What strain along [111] under uniaxial stress puts the minimum direct gap of AlP (zinc blende) at 4.02 eV? Within 0.02 eV is good enough. We try settings one by one with HSE06 in Quantum ESPRESSO 7.5. One thing to know: the crystal structures came from an earlier relaxation with r2SCAN. The choices are 0, +1.2, +2.4 and +3.6 %. Those are the only settings we can run.

First run: +2.4 %. Result: 3.87 eV. The value is too low. To see which way it moves, we need a second run. At +1.2 % it's 4.03 eV. That is close enough to 4.02 eV. The search is done after two runs. Interpolating between runs, exactly 4.02 eV would come at roughly +1.28 %.